Goal: find the pressure that brings the volume per atom of La2LuYO6 (P3m1) to 14.72 Å³, give or take 0.03 Å³. Method: PBE, code: VASP 6.6.1. The setup allows runs at 0, 1.5, 3 and 6 GPa and at nothing in between.

We start at 0 GPa and get 14.88 Å³.

The current result is too high. It helps to recall that pressure lowers the volume per atom. Following that, we moved to 1.5 GPa, with a result of 14.71 Å³. This is within the tolerance, and the search is complete after two runs.